## Selecting from crystals of space group I-42m by elastic constant C12

Calculations with PET-OMat-S in UPET 0.3.1 are used to find which of 11 crystals of space group I-42m has an elastic constant C12 of 31.05 GPa to within 3.00 GPa, treating one candidate at a time.

The volume per atom of each candidate is known from earlier calculations and is listed below.

| candidate | volume per atom (Å³) |
|---|---|
| Mg2AlCuTe4 | 31.1 |
| In2CdSnAs4 | 29.6 |
| Mg2AlCuSe4 | 24.5 |
| ScZn2CuSe4 | 24.2 |
| AlCd2AgO4 | 14.9 |
| Cr3P | 11.5 |
| Ga2TlCuTe4 | 34.0 |
| Mg2AlCuS4 | 20.8 |
| AlFe6PN2 | 10.2 |
| Ga2InCuTe4 | 33.1 |
| MgCu2SiSe4 | 22.5 |

Among crystals of space group I-42m, earlier results indicate that a larger volume per atom mostly goes with a lower elastic constant C12. The search uses this as a guide.

1. The first crystal taken up is ScZn2CuSe4, and its elastic constant C12 is found to be 47.92 GPa.
2. To bring the result down, a candidate with a larger volume per atom is needed. The next calculation is for Mg2AlCuSe4, with a volume per atom of 24.5 Å³, and gives 44.08 GPa.
3. Since the value exceeds the target, the next candidate should have a larger volume per atom. The calculation for Mg2AlCuTe4, whose volume per atom is 31.1 Å³, gives 31.67 GPa.

This crystal is therefore the one sought, and the search ends here.